Runs with MACE-MPA-0 in MACE are used to find the pressure at which BaSrFeBiSe6 (F-43m) reaches a lattice parameter a of 10.38 Å. A deviation of up to 0.01 Å is accepted. The settings available for runs are 0, 0.5, 1 and 1.5 GPa, and no others.

At 0 GPa, the first run yields 10.49 Å. The value so far is too high. We know that pressure usually shortens the lattice parameters. This points to 0.5 GPa as the next setting. It gives 10.45 Å.

By a linear estimate, the target lies at about 1.37 GPa. The next run is at 1.5 GPa, the nearest available setting. It yields 10.38 Å. This falls within the tolerance of the target value, 10.38 Å. The search ends after three runs.

The following table collects every run, in order of execution.

\begin{tabular}{lr}
\hline
pressure (GPa) & a (Å) \\
\hline
0 & 10.49 \\
0.5 & 10.45 \\
1.5 & 10.38 \\
\hline
\end{tabular}